Minimum direct gap of Al2SeS (single layer) as a function of biaxial strain in its plane: locating a target value

The aim is to find the biaxial strain in its plane at which the minimum direct gap of Al2SeS (single layer) reaches 2.568 eV, to within 0.006 eV. This is answered with LDA calculations in CP2K. Runs may be carried out at 0, +1, +2 and +3 %, and at no other settings.

A first calculation at 0 % returns 2.643 eV.

The first run was made at one end of the range of settings, and its value came out too high. Only settings on one side of it therefore remain, so +1 % was run next, giving 2.607 eV.

A straight line through the last two runs reaches the target at about +2.1 %. The nearest available setting is +2 %, which gives 2.567 eV.

The target is reached to within tolerance, and the search ends.

The table below gives each of the runs described above, in the order in which they were completed.

| strain (%) | minimum direct gap (eV) |
|---|---|
| 0 | 2.643 |
| 1 | 2.607 |
| 2 | 2.567 |